Which of the crystals of space group P31m that contain tellurium has the required band gap

Using GPAW 26.7.0 at the r2SCAN level, we looked for a crystal among 10 crystals of space group P31m that contain tellurium whose band gap is 1.880 eV, within 0.070 eV, one calculation at a time. From earlier calculations, the candidates have the following formation energies:

```
candidate,formation energy (eV/atom)
Mg3Zn2CdTe6,-0.800
Mg5ZnTe6,-0.970
Zn6Te5S,-0.620
CdHg5Te6,-0.276
Mg5Cd6HgTe6S6,-0.850
MgCd6Hg5Te6S6,-0.503
ZnHg5Te6,-0.275
Mg3ZnCd2Te6,-0.806
Cd5HgTe6,-0.503
Cd3Te2Se,-0.615
```

For crystals of space group P31m that contain tellurium, earlier results show that a higher formation energy mostly goes with a smaller band gap. The choice of candidate follows this.

We began with CdHg5Te6, which gives 0.000 eV. The result is below the target, so we moved to Mg3Zn2CdTe6, whose formation energy is lower at −0.800 eV/atom. It gives 1.863 eV. So this is the one, and the search is complete after two runs.